A search over crystals of space group Pm for a target bulk modulus

The search runs over 13 crystals of space group Pm. The target bulk modulus is 139 GPa, within 6 GPa. One candidate at a time gets a PET-OMat-S calculation in UPET 0.3.1.

Earlier calculations already give the mean nearest-neighbour distance for each candidate. The table shows them.

```
candidate      mean nearest-neighbour distance (Å)
AlGa2AuP4                                    2.378
NiPd2PtGe4                                   2.472
Nb2Mo2Se3S3                                  2.477
ZnCd7Te4Se2S2                                2.658
Zn3CdTe3S                                    2.565
CoPd3Si3Ge                                   2.395
SiGeSn3                                      2.626
GaAuTeS                                      2.489
ZrWO5                                        1.933
Fe3Co4Pd                                     2.438
Ni3IrSi4                                     2.323
V3Co4NiSi4                                   2.319
Sc3B5P8                                      2.061
```

Earlier results for crystals of space group Pm show a trend. Those with a larger mean nearest-neighbour distance mostly have a lower bulk modulus. We use this to guide the choice. The search begins with Fe3Co4Pd. Its bulk modulus is 180 GPa. The result is too high, so the next mean nearest-neighbour distance should be larger. Zn3CdTe3S has 2.565 Å. It gives 44 GPa. A linear estimate from the last two points says the mean nearest-neighbour distance should be about 2.476 Å. The closest remaining candidate is Nb2Mo2Se3S3, with 2.477 Å. Its result is 73 GPa. The value is below the target. Next comes a crystal with a smaller mean nearest-neighbour distance: NiPd2PtGe4, at 2.472 Å. Its result is 127 GPa. Here is where the search ends. The results so far, together with the rule we searched by, put the wanted crystal at a mean nearest-neighbour distance between 2.438 Å and 2.472 Å. None of the untried candidates falls in that window. The closest we got was NiPd2PtGe4, at 127 GPa. That took four runs in total.